At which pressure does BaPbH6 (R-3m) have a mean nearest-neighbour distance of 2.02 Å? A deviation of up to 0.01 Å is accepted. The search uses WC calculations run in SIESTA. Runs are possible only at the following settings: 0, 4, 8, 12 and 16 GPa.

The first run is made at 0 GPa. It gives 2.05 Å.
The last result was too high. It follows from physics that pressure usually brings the atoms closer together. The search accordingly proceeds to 4 GPa. The run gives 2.02 Å.
The target of 2.02 Å is met within the tolerance. The search stops here.